Our goal is a crystal with a surface energy of 1.1 J/m², within 0.1 J/m², among 10 films that contain cadmium. With SevenNet-l3i5+D3(BJ) in SevenNet, we calculate one candidate at a time until we find one. From earlier calculations we know the mean nearest-neighbour distance of each candidate, and these values are collected in the table that follows.

```
candidate         crystal structure    film  mean nearest-neighbour distance (Å)
SrCd2P2(0001)                 P-3m1  22.0 Å                                 2.71
CdTe(110)               zinc blende   7.0 Å                                 2.80
BaCd2As2(10-11)               P-3m1  10.4 Å                                 2.81
ScInCdO4(11-20)                 R3m   3.4 Å                                 2.06
MgCdSeS(11-20)                  R3m   8.4 Å                                 2.46
BeCdHgTe3(11-20)               P3m1   8.9 Å                                 2.60
CsCdBr3(10-10)             P6_3/mmc   6.6 Å                                 2.97
ZnCdTe2(11-20)                  R3m   4.4 Å                                 2.64
AlInCdO4(11-20)                 R3m   8.4 Å                                 1.98
CdAs(001)                      Pbca   8.2 Å                                 2.56
```

The choice of candidates is guided by earlier results for films that contain cadmium, in which a larger mean nearest-neighbour distance mostly comes with a lower surface energy.

As a first candidate we take CdTe(110), which gives 0.4 J/m². That falls short of the target, so we move to ScInCdO4(11-20), which has a smaller mean nearest-neighbour distance of 2.06 Å. The calculation gives 1.0 J/m². The search among the crystals is complete, since this one meets the target of 1.1 J/m².